Among 11 crystals that contain indium, one with a band gap of 0.580 eV, within 0.090 eV, is sought. The band gap is calculated for one candidate at a time at the SCAN level with VASP. The crystal structures had been relaxed beforehand with PBEsol.

Known values of the mean atomic mass are given for all candidates in the following table.

| candidate | structure | mean atomic mass (u) |
|---|---|---|
| In2BN3 | P3m1 | 47.1 |
| In4Sb3N | P3m1 | 104.8 |
| InAgSn | Imm2 | 113.8 |
| ScAl2In3N6 | Cm | 44.0 |
| In2AsP | I-42d | 83.9 |
| InAgAuPd3 | P3m1 | 123.2 |
| In4Sb3P | Pmm2 | 106.9 |
| YAl2InO6 | R3 | 35.4 |
| Al2InN3 | I-4m2 | 35.1 |
| Al2Ga3InN6 | Cm | 38.5 |
| Al2Ga2InSb5 | Imm2 | 91.7 |

For crystals that contain indium, it is known from earlier results that the band gap is mostly smaller where the mean atomic mass is higher. This relation is applied when candidates are chosen.

The first candidate, Al2Ga3InN6, yields a band gap of 2.104 eV. Since this result is too high, a crystal with a higher mean atomic mass is selected next: In2AsP, with 83.9 u, which gives 0.470 eV. The value falls short of the target, so a candidate with a lower mean atomic mass is chosen. For In2BN3 (47.1 u), 0.579 eV is obtained. This crystal is therefore the one sought, and the search was ended after three runs.